At what biaxial strain in the (0001) plane does the mean nearest-neighbour distance of HfReSe2S2 (P3m1) reach 2.507 Å, to within 0.002 Å? In this example we answer that question with rev-vdW-DF2 calculations in CP2K 2026.2. We are limited to a fixed set of settings here, namely -1.5, 0, +1.5 and +3 %, so no other values can be chosen.

The first run, at 0 %, gives 2.519 Å.

With the value currently too high, we can use the fact that stretching a crystal usually moves its atoms apart. This points us to -1.5 %, which gives 2.506 Å.

That is close enough to the target of 2.507 Å, and we can stop.